# Finding the strain along [110] under uniaxial stress that gives ZnCu2SiTe4 (I-42m) a chosen density

At which strain along [110] under uniaxial stress does the density of ZnCu2SiTe4 (I-42m) reach 5.742 g/cm³, within 0.008 g/cm³? We answer this with calculations using r2SCAN in VASP. Settings in between cannot be run. The allowed settings are -3, -1.5, 0, +1.5 and +3 %.

The first setting tried is 0 %. It yields 5.707 g/cm³.

So far the result is too low. Since stretching a crystal usually lowers its density, we move to -3 %. The result is 5.786 g/cm³.

The last two runs give a linear estimate of about -1.3 %. The nearest available setting is -1.5 %. There we get 5.745 g/cm³.

The value lies within the tolerance. We stop after three runs.